### Elastic constant C12 across crystals that contain tin: a targeted search

The question is which of 14 crystals that contain tin reaches an elastic constant C12 of 31 GPa to within 3 GPa. Candidates are calculated one after another with PET-MAD-S 1.6 in UPET 0.3.1. The table below lists the mean nearest-neighbour distance of each candidate, taken from earlier calculations.

| candidate | mean nearest-neighbour distance (Å) |
|---|---|
| Cs2SnPbCl6 (P4/mmm) | 3.028 |
| Ru4GeSn3 (R3) | 2.555 |
| Si5Sn3 (R3m) | 2.447 |
| LaPd2Sn (P4/mmm) | 3.045 |
| Ge4Sn (I-4m2) | 2.531 |
| KSnPBr2 (P-6m2) | 2.778 |
| BaSrSn6 (Fm-3m) | 3.477 |
| Si3Sn4C (P3m1) | 2.436 |
| HfSnC2 (P-4m2) | 2.180 |
| SiGe4Sn3 (P-43m) | 2.523 |
| Mg2GeSnP4 (I-4) | 2.414 |
| CdSn2As2 (R-3m) | 2.790 |
| Si4SnC3 (P3m1) | 1.950 |
| GeSn2Pb (P3m1) | 2.739 |

For crystals that contain tin, previous results show that the elastic constant C12 is mostly lower where the mean nearest-neighbour distance is larger. The next candidate is chosen with this in mind.

The search starts with Cs2SnPbCl6, which gives 11 GPa. This is too low, so a crystal with a smaller mean nearest-neighbour distance is taken next: GeSn2Pb, with 2.739 Å. It gives 30 GPa. This is the crystal that was sought, and the search ends.